At which thickness of a film with (11-20) faces does the mean nearest-neighbour distance of AlN (wurtzite) reach 1.8760 Å, within 0.0004 Å? We answer this with MEAM calculations in LAMMPS 22 Jul 2025. The available runs cover 6.3, 7.8, 9.4 and 11 Å and no other settings.

Starting at 11 Å, the calculation gives 1.8794 Å. An extreme setting gives the first value, and that value is too high. The search therefore continues on the one remaining side with 7.8 Å, which returns 1.8759 Å. That is within the tolerance, which ends the search after two runs.